Finding a crystal with a set formation energy among crystals that contain titanium

Among 14 crystals that contain titanium, which reaches a formation energy of −0.4247 eV/atom to within 0.0700 eV/atom? VASP calculations with SCAN+rVV10, one candidate at a time, will tell.

Table: mean nearest-neighbour distance of each candidate, from earlier calculations.

```
candidate    structure  mean nearest-neighbour distance (Å)
TiMoSi4         P4/mmm                                 2.61
Ti3Ag         P6_3/mmc                                 2.80
TiN          NiAs type                                 2.14
TiN        zinc blende                                 1.98
Ti5Ru3          P4/mmm                                 2.63
TiPdSi           P-62m                                 2.49
TiTaPb2O6       P4/mmm                                 2.14
TiN            WC type                                 2.15
TiSe5             Cmcm                                 2.50
Ti5Ir3          P4/mmm                                 2.66
TiNiSi           P-62m                                 2.40
Ti3Ag5            Amm2                                 2.81
TiTeS               Cm                                 2.54
TiAg3         P6_3/mmc                                 2.86
```

Earlier results for crystals that contain titanium show that those with a larger mean nearest-neighbour distance mostly have a higher formation energy. This guides the choice of candidates. TiN (zinc blende) comes first and gives −1.7233 eV/atom. Too low, so next comes a crystal with a larger mean nearest-neighbour distance: TiSe5, at 2.50 Å. It gives −0.6367 eV/atom. A straight line through the last two results puts the target at a mean nearest-neighbour distance of about 2.60 Å. Nearest among the rest is TiMoSi4 (2.61 Å), which gives −0.4164 eV/atom. This crystal is the one sought, and the search ends here.